We sought, among 13 films that contain selenium, a crystal with an electron affinity of 3.539 eV to within 0.060 eV. Candidates were calculated one after another with r2SCAN using VASP.

The following table gives the band gap of the candidates, taken from earlier calculations.

| candidate | crystal structure | film | band gap (eV) |
|---|---|---|---|
| PtSnSe(001) | P2_13 | 6.4 Å | 0.8 |
| MgSe(001) | rock salt | 13.6 Å | 2.5 |
| MgCdSe2(11-20) | R3m | 6.5 Å | 2.5 |
| RbBSe3(001) | P2_1/c | 11.9 Å | 1.9 |
| Pb3TeSe2(001) | Immm | 19.8 Å | 0.6 |
| Cd4Te2SeS(11-20) | R3m | 6.6 Å | 1.9 |
| SnPbSe2(11-20) | R-3m | 4.3 Å | 1.5 |
| ZnCd2Se2S(100) | I-4m2 | 10.5 Å | 1.8 |
| SnPb4Se3S2(11-20) | R-3m | 4.2 Å | 1.6 |
| CdHgSeS(11-20) | R3m | 8.5 Å | 1.4 |
| Cd5Te4Se(100) | I-4m2 | 4.5 Å | 2.1 |
| Cd4TeSeS2(010) | Cm | 10.7 Å | 1.8 |
| Al2Se3(010) | Cc | 10.0 Å | 2.3 |

The choice of candidates was guided by earlier results for films that contain selenium, in which a larger band gap mostly goes with a smaller electron affinity. The search started with MgSe(001), whose electron affinity comes out as 3.091 eV. As the result falls short of the target, we turned to a crystal with a smaller band gap, namely Cd5Te4Se(100) (2.1 eV), which yields 3.511 eV. As this value matches the target within the tolerance, the search ends with this crystal, after two runs in total.